Which of 12 crystals of three elements has a mean nearest-neighbour distance of 2.345 Å, within 0.030 Å? The mean nearest-neighbour distance is calculated with SevenNet-0 in SevenNet 0.13.0 for one candidate at a time. The mean atomic mass of each candidate is already known and is listed below.

| candidate | structure | mean atomic mass (u) |
|---|---|---|
| MnNi4Cu3 | I4/mmm | 60.04 |
| TaNbO5 | Pmn2_1 | 50.55 |
| Fe2Ni3Pt3 | P4mm | 109.13 |
| YAl3Te4 | I422 | 85.03 |
| NiCu2Ag | P2 | 73.41 |
| Ni3Si2Ge | Pm | 50.81 |
| FeCoPt | Imm2 | 103.29 |
| Al4AsP3 | R-3m | 34.47 |
| Ni2CuSn | R3m | 74.91 |
| ZrTiO4 | P-3m1 | 33.85 |
| Mg5CdO6 | C2/m | 27.49 |
| TiMoC2 | P-3m1 | 41.96 |

Among crystals of three elements, a higher mean atomic mass has mostly gone together with a larger mean nearest-neighbour distance in earlier results, and the choice of candidates follows this trend.

1. The search starts with MnNi4Cu3, which gives 2.527 Å.
2. The value exceeds the target, so the search moves to a lower mean atomic mass, taking TiMoC2 (41.96 u). Its result is 2.202 Å.
3. The last two results, joined by a straight line, point to a mean atomic mass of about 49.92 u. The next candidate is TaNbO5, whose mean atomic mass of 50.55 u comes closest, and it gives 1.896 Å.
4. The rule of thumb fails for TaNbO5, whose result lies further from the target. Other things besides the mean atomic mass matter, and the search continues. Since the value is too low, Ni3Si2Ge is chosen next for its higher mean atomic mass of 50.81 u. It yields 2.346 Å.

The result agrees with 2.345 Å within the tolerance, which identifies this crystal as the one sought.